The task was to find a crystal with a work function of 4.774 eV, within 0.040 eV, among 11 films that contain germanium. Calculations used r2SCAN in the unnamed plane-wave code, one crystal after another.

We started from earlier results. The table gives the mean nearest-neighbour distance for each candidate.

| candidate | crystal structure | film | mean nearest-neighbour distance (Å) |
|---|---|---|---|
| WSiGe(010) | Pmmn | 4.0 Å | 2.5581 |
| TaGe4Sn3(100) | – | 11 Å, Ta at the surface | 2.6022 |
| YPt2Ge2(110) | P4/nmm | 6.3 Å | 2.5805 |
| Zr3Ti3SiGe2(10-10) | P-62m | 12.1 Å | 2.6560 |
| NiPtGe(100) | Pmmn | 7.0 Å | 2.3579 |
| LaNi2Ge2(100) | I4/mmm | 4.2 Å | 2.4083 |
| HfPtGe2(010) | Pmn2_1 | 11.5 Å | 2.6075 |
| IrGeP(100) | Pmn2_1 | 10.1 Å | 2.3412 |
| V2CoRuGe2(100) | Pmn2_1 | 5.7 Å | 2.3542 |
| ReGe2(100) | C2/m | 16.0 Å | 2.5278 |
| TiPdGe(10-10) | P-62m | 13.2 Å | 2.5467 |

For films that contain germanium, earlier data linked mean nearest-neighbour distance and work function. A larger mean nearest-neighbour distance mostly came with a smaller work function. That guided which candidate we tried.

The first candidate was HfPtGe2(010). Its work function came out as 3.869 eV. The value fell short, so we moved to a smaller mean nearest-neighbour distance. V2CoRuGe2(100), at 2.3542 Å, gave 4.577 eV. Too low. The next candidate needed a smaller mean nearest-neighbour distance. IrGeP(100) had 2.3412 Å and gave 4.841 eV. The search ended without a match. The results so far and the search rule put the wanted mean nearest-neighbour distance between 2.3412 Å and 2.3542 Å. No untried candidate lay in that range. The closest result was that of IrGeP(100), at 4.841 eV.